### A target longitudinal speed of sound among crystals of three elements

We now seek, among 10 crystals of three elements, a crystal with a longitudinal speed of sound of 9.40 km/s, allowing 0.10 km/s. The longitudinal speed of sound is obtained with MACE-MPA-0 in MACE for one candidate after another.

For each candidate, the mean nearest-neighbour distance is already known from previous calculations, and the table below gathers them.

| candidate | mean nearest-neighbour distance (Å) |
|---|---|
| Ga4SiPb (R3m) | 2.728 |
| ScAl3O6 (P-3m1) | 1.909 |
| BaSnO3 (R-3) | 2.204 |
| ThLaZn4 (Pmma) | 2.844 |
| Co2NiCu3 (P-3m1) | 2.505 |
| GaRu2P (P2_1) | 2.346 |
| YGaO3 (P6_3/mmc) | 2.005 |
| LaCd2Ge2 (P-3m1) | 2.846 |
| CrFeNi2 (Pmmm) | 2.492 |
| Ti2SiGe (P2_1/c) | 2.491 |

The choice is guided by what earlier results show for crystals of three elements: a larger mean nearest-neighbour distance usually comes with a lower longitudinal speed of sound.

For Ti2SiGe, the first candidate, the calculation gives a longitudinal speed of sound of 6.81 km/s.

The result lies below the target. We therefore turn to a crystal with a smaller mean nearest-neighbour distance, namely YGaO3 (2.005 Å), and obtain 6.84 km/s.

The value falls short, so we pick ScAl3O6, whose mean nearest-neighbour distance is smaller at 1.909 Å. It yields 9.46 km/s.

Its result lies within the tolerance of the target, so this is the crystal sought, found after three runs.